For La2ScAlO6 (P4/mmm), the pressure is varied until the lattice parameter a comes to 3.966 Å within 0.002 Å, with each run calculated by PBE in CP2K. Runs are possible only at the following settings: 0, 1.5, 3 and 4.5 GPa.

Starting at 0 GPa, the calculation gives 3.976 Å. Our value at this stage is too high, and pressure usually shortens the lattice parameters. The next setting is therefore 1.5 GPa, with a result of 3.965 Å.

Being within the tolerance, this result concludes the search. Between the runs, an interpolation puts exactly 3.966 Å at about 1.36 GPa.